**Selecting one of the crystals that contain sulfur by its maximum zone-centre phonon frequency without LO shift**

We looked for a crystal with a maximum zone-centre phonon frequency without LO shift of 348 cm⁻¹, within 9 cm⁻¹, among 9 crystals that contain sulfur. Each candidate was calculated in turn with SevenNet-0 in SevenNet.

The values of the mean atomic mass, known in advance for each candidate, are collected below.

```
candidate,mean atomic mass (u)
MnBiS2Cl (C2/m),72.70
GeSn3TeS7 (R3m),65.06
MgHg3Se2S2 (Amm2),106.02
Zr3HfS8 (P-42m),59.05
HfSi2SnS8 (Pmmm),50.82
Zn3CdHgS5 (R3m),66.94
Cd2SeS (P-6m2),83.96
Ge4TeSeS2 (Pmmm),70.15
Te2SO9 (Cmmm),35.94
```

The selection was guided by earlier results for crystals that contain sulfur, in which the maximum zone-centre phonon frequency without LO shift was mostly lower where the mean atomic mass was higher.

A first calculation, for GeSn3TeS7, gave a maximum zone-centre phonon frequency without LO shift of 294 cm⁻¹. Too low a value led to Zr3HfS8, whose mean atomic mass of 59.05 u was lower. The calculation gave 338 cm⁻¹. A straight line through the two most recent results met the target at a mean atomic mass of about 57.68 u. Since HfSi2SnS8 came nearest with 50.82 u, it was taken next and gave 437 cm⁻¹. After three runs, the search was brought to a close with no crystal found. The results gathered up to that point, read according to the guiding rule, placed the mean atomic mass of the sought crystal between 50.82 u and 59.05 u. No remaining candidate had a value in that interval, and the closest result had been 338 cm⁻¹ for Zr3HfS8.